**Lattice parameter c of TaVSi2As2 (P4mm) as a function of share of As replaced by P**

For TaVSi2As2 (P4mm), the question is which share of As replaced by P gives a lattice parameter c of 7.53 Å within 0.01 Å. Each run is a SevenNet-0 calculation in SevenNet. Calculations are available only at 0, 25, 50, 75 and 100 %.

Starting at 75 %, the run gives 7.59 Å.
Above target, direction unknown: a run at 100 % gives 7.53 Å.
The result lies within the tolerance, and the search stops here.